This search looks for the pressure that gives TaPb2BiO6 (P4/mmm) a lattice parameter c of 8.38 Å. The tolerance is 0.02 Å. Each run uses PBE in VASP. Settings are fixed in advance. They are 0, 3, 6 and 12 GPa, and runs are possible at these only.

The first run is at 0 GPa. It gives 8.58 Å. So far the result is too high. Since pressure usually shortens the lattice parameters, the search moves to 3 GPa. That run gives 8.51 Å.

A linear estimate from the last two runs points to about 8.6 GPa. The closest setting that can be used is 6 GPa. The result there is 8.44 Å. The change helped but was not enough. A run further on, at 12 GPa, gives 8.34 Å. 6 GPa and 12 GPa are neighbouring settings. The target of 8.38 Å lies between their results. Neither result is within the tolerance. The closest is 12 GPa, at 8.34 Å. A straight line between the two results reaches the target at about 9.6 GPa.